Memo: biaxial strain in the (0001) plane needed to reach a target mean nearest-neighbour distance for SiGe5 (P3m1)

To find the biaxial strain in the (0001) plane that brings the mean nearest-neighbour distance of SiGe5 (P3m1) to 2.4406 Å (within 0.0020 Å), a series of PBEsol calculations was run in GPAW 26.7.0. Only the following settings can be checked: -2, -1, 0, +1 and +2 %.

The first run, at 0 %, gives 2.4313 Å.
The value so far is too low. Since stretching a crystal usually moves its atoms apart, the next run moves to +1 %, which gives 2.4410 Å.
Since this is within tolerance, the search ends after two runs.